We want to find the pressure at which Al3Cu2Ru5 (P2/m) attains a lattice parameter a of 6.556 Å, to within 0.009 Å. This is done with a series of calculations using PET-OMat-S in UPET. A run is possible at each of 0, 5, 10, 15 and 20 GPa, and these are the only settings we can use.

Starting at 0 GPa, we obtain 6.653 Å.

The result up to this point is too high. It is known that pressure usually shortens the lattice parameters, so the setting has to be shifted accordingly, and with 10 GPa the calculation gives 6.555 Å.

The result is close enough to the target value of 6.556 Å to fall within the tolerance, and the search is complete after two runs.